The objective is a mean nearest-neighbour distance of 2.107 Å for Ti6CN5 (P2/m), to within 0.001 Å, by adjusting the shear strain between [010] and [100]. Each run is a PET-MAD-S 1.6 calculation in UPET. Only the following settings can be evaluated: 0, +1.12, +2.25 and +3.38 %.

At 0 %, the initial run gives 2.112 Å. The first run used the setting at one end of the available range, and its result was too high. Only settings on one side therefore remain, and the next run uses +2.25 %. It gives 2.103 Å. The linear estimate based on the last two runs is approximately +1.2 %. The closest setting that can be used is +1.12 %, and it yields 2.108 Å. This satisfies the tolerance, and the search is concluded.